Among 10 films that contain tellurium, we look for one whose electron affinity is 2.48 eV, allowing 0.04 eV. Each candidate's electron affinity is calculated in turn using SCAN in VASP. The crystal structures had been relaxed beforehand with a different method, PBEsol.

We begin from the band gaps obtained in earlier calculations, shown for each candidate in the table that follows.

| candidate | crystal structure | film | band gap (eV) |
|---|---|---|---|
| Zn2Te3O8(001) | C2/c | 17.3 Å | 3.649 |
| Zn2TeSe(11-20) | P3m1 | 10.3 Å | 2.055 |
| GeSn2Te2Se(11-20) | P3m1 | 4.3 Å | 0.873 |
| Sn2TeS(11-20) | R-3m | 8.5 Å | 0.786 |
| Zn2Cd2TeS3(11-20) | – | 8 Å, Te at the surface | 2.601 |
| HgTe(110) | – | 12 Å, Te at the surface | 0.356 |
| TaAlTeO3(001) | – | 10 Å, Te at the surface | 0.232 |
| GeTe(11-20) | R3m | 8.3 Å | 0.572 |
| LiBiTeSe(100) | Pmn2_1 | 6.7 Å | 0.698 |
| ZnTe(110) | zinc blende | 6.4 Å | 1.685 |

For films that contain tellurium, earlier results indicate that the band gap and the electron affinity mostly move in opposite directions, with a larger band gap going with a smaller electron affinity. We let this guide the search.

TaAlTeO3(001) is calculated first, and its electron affinity is 4.33 eV. The value is too high. A larger band gap should help, so we take Zn2Te3O8(001), whose band gap is 3.649 eV, and obtain 2.48 eV. The search is thus finished after two runs, since this crystal is the one we set out to find.